Candidates: 12 crystals of the CsCl type. Target Debye temperature 533.8 K ± 10.0 K. One calculation per candidate, r2SCAN, GPAW.

Volume per atom for each candidate, from earlier calculations:

\begin{tabular}{lr}
\hline
candidate & volume per atom (Å³) \\
\hline
AlIr & 13.483 \\
CsAu & 39.334 \\
BaHg & 36.562 \\
ZrZn & 18.333 \\
LiMg & 20.314 \\
LiPt & 12.706 \\
LaAg & 27.826 \\
AlNi & 11.773 \\
ZnRh & 13.494 \\
AlRh & 13.364 \\
YZn & 22.572 \\
ScCu & 17.024 \\
\hline
\end{tabular}

Guide for the search: in earlier results for crystals of the CsCl type, Debye temperature mostly falls as volume per atom rises, a larger volume per atom going with a lower Debye temperature.

Run 1, YZn: Debye temperature 306.2 K. Below target, so smaller volume per atom next: AlNi, volume per atom 11.773 Å³, gives 539.2 K. This is the crystal sought. Search closed.